Finding the biaxial strain in the (001) plane that gives GaInAs2 (P-4m2) a chosen in-plane stress

Here we search for the biaxial strain in the (001) plane that brings the in-plane stress of GaInAs2 (P-4m2) to −0.7 GPa, to within 0.1 GPa. Each trial is a calculation with revPBE in GPAW 26.7.0. Only -1.5, -0.75, +0.75 and +1.5 % are available as settings for the runs, and any answer must be chosen from among them.

The first run is made at +1.5 % and gives a value of 1.1 GPa.

Because the current value is too high, we need to push it the other way. Here a basic physical fact helps: more stretching needs more tensile stress. Following it, we choose −0.75 % and obtain −0.6 GPa. This is close enough to −0.7 GPa to count as a match, so no further runs are needed. In total we made two runs.